# Searching crystals of space group P4/mmm for a chosen maximum zone-centre phonon frequency without LO shift

The aim is to find, among 15 crystals of space group P4/mmm, one with a maximum zone-centre phonon frequency without LO shift of 487.49 cm⁻¹, within 20.00 cm⁻¹. Candidates are calculated one after another with PBE in SIESTA.

The table below gives the mean nearest-neighbour distance of every candidate, taken from earlier calculations.

```
candidate  mean nearest-neighbour distance (Å)
HfTiN2                                  2.2082
TaAlCo2                                 2.5325
Sr2HfNbO6                               2.2095
CdHgS2                                  2.7748
HfNbN2                                  2.2440
FePt                                    2.7003
Al2CuRh                                 2.6016
YCd4BiO4                                2.3622
Ga2PdPt                                 2.7188
Sr2HfTaO6                               2.2034
MnNi                                    2.5312
Na2TaNbO6                               2.1514
TaCo2Rh                                 2.6336
InNi6As                                 2.5374
TaNb                                    2.7674
```

The search relies on a trend seen in earlier results for crystals of space group P4/mmm. Those with a larger mean nearest-neighbour distance mostly have a lower maximum zone-centre phonon frequency without LO shift.

The first calculation, for TaNb, gives 183.72 cm⁻¹.

Too low. The search moves to a smaller mean nearest-neighbour distance and takes MnNi (2.5312 Å). Its result is 247.10 cm⁻¹.

Since the value is too low, HfNbN2 is chosen next for its smaller mean nearest-neighbour distance, 2.2440 Å. It gives 495.51 cm⁻¹.

This crystal meets the target, which ends the search after three runs.